**Finding the biaxial strain in the (001) plane that gives MgCu2O3 (Pmmn) a chosen strain normal to the plane**

We want to find the biaxial strain in the (001) plane at which MgCu2O3 (Pmmn) has a strain normal to the plane of 2.51 %, give or take 0.40 %. The runs use PBEsol in VASP. Keep in mind that calculations can be run only at -3, -1.5, +1.5 and +3 %, so the answer has to be one of these settings.

A first run at -1.5 % yields 1.56 %.

The result so far is too low, and a crystal that is stretched in a plane usually gets thinner across it. On that basis the search continues with -3 %, which returns 3.51 %. The search ends without a match. The target of 2.51 % falls between the results for -3 % and -1.5 %, which are neighbours among the available settings, yet both miss it by more than the tolerance. Of the two, -1.5 % comes closest at 1.56 %. Interpolating linearly, the target would be reached at about -2.2 %.